### Which pressure brings W3Mo5N8 (P-3m1) to the wanted density

Here is how I looked for the pressure that brings the density of W3Mo5N8 (P-3m1) to 11.857 g/cm³, within 0.020 g/cm³. All runs used r2SCAN in VASP. Runs are possible at 0, 3, 6 and 12 GPa and at no setting in between.

The first run, at 0 GPa, gave 11.753 g/cm³. With the current value too low, and given that pressure raises the density, the sensible next step was 6 GPa. It produced 11.935 g/cm³. A straight line through the last two runs reaches the target at about 3.4 GPa. The nearest setting available is 3 GPa, which gave 11.845 g/cm³. Since that falls inside the tolerance, no further runs were needed. In total it took three runs.